**Setting the lattice parameter b of BiSb3Te5S (Cm) by varying the share of Te replaced by Se**

Calculations with PBE+D3(BJ) in the unnamed code are used to find a share of Te replaced by Se for BiSb3Te5S (Cm). At that setting, the lattice parameter b should equal 4.09 Å within 0.01 Å. Runs are possible at 0, 40, 60, 80 and 100 %, and at no other setting.

At 60 %, the starting point, the value is 4.05 Å.

The value is too low, but one run gives no direction. A further run at 40 % is needed. It yields 4.09 Å. This lies within the tolerance of the target, so the search ends.